# Crystals of three elements: search for a prescribed elastic constant C44

From a set of 11 crystals of three elements, a crystal with an elastic constant C44 of 93.90 GPa is sought, with a tolerance of 3.00 GPa. The elastic constant C44 is computed for one candidate at a time using MACE-MPA-0 in MACE.

For all candidates, the volume per atom has already been calculated. The values are collected below.

```
candidate	volume per atom (Å³)
InAuO2 (R-3m)	15.6
K2BaS2 (P-3m1)	33.3
Sc5NiSb3 (P6_3/mcm)	21.3
LiNbO3 (cubic perovskite)	12.7
CoNiGe4 (P4/nmm)	15.6
MoSiAs (P4/nmm)	15.5
Zr5Bi3As (P6_3/mcm)	22.4
Fe2Co2N (P4/mmm)	10.5
HfAl8Co4 (I4/mmm)	13.8
Al2Ni7Sn2 (P-6m2)	13.6
RbIO4 (F-43m)	24.9
```

In earlier results for crystals of three elements, those with a larger volume per atom have mostly shown a lower elastic constant C44. The search makes use of this relation when selecting candidates. The search begins with CoNiGe4. Its elastic constant C44 is calculated to be 36.32 GPa. As the result is too low, a candidate with a smaller volume per atom is taken next. For Fe2Co2N (10.5 Å³), the calculation gives 91.85 GPa. This is the crystal that was sought, and the search concludes here.